The search covers 8 crystals of space group P3 and looks for a formation energy of -1.994 eV/atom, allowing 0.080 eV/atom. Candidates are calculated singly with PBE, using VASP. The following table lists the known mean atomic mass of each candidate.

| candidate | mean atomic mass (u) |
|---|---|
| Si2GeSnO8 | 31.29 |
| Si2GeSnSe8 | 73.27 |
| Si2GeSnS8 | 42.00 |
| Si2SnCO8 | 26.24 |
| Si2GeSnTe8 | 105.69 |
| Si5Ge7 | 54.07 |
| Y2Cr12Sb7 | 78.77 |
| Er6MnSi2S14 | 67.98 |

Among crystals of space group P3, earlier results show that those with a higher mean atomic mass mostly have a higher formation energy. This guides the choice of the next candidate. The first calculation, for Si2GeSnSe8, yields -0.103 eV/atom. Since the result lies above the target, a crystal with a lower mean atomic mass is taken next: Si2SnCO8, at 26.24 u, which gives -1.946 eV/atom. This crystal satisfies the target within the tolerance, which ends the search after two runs.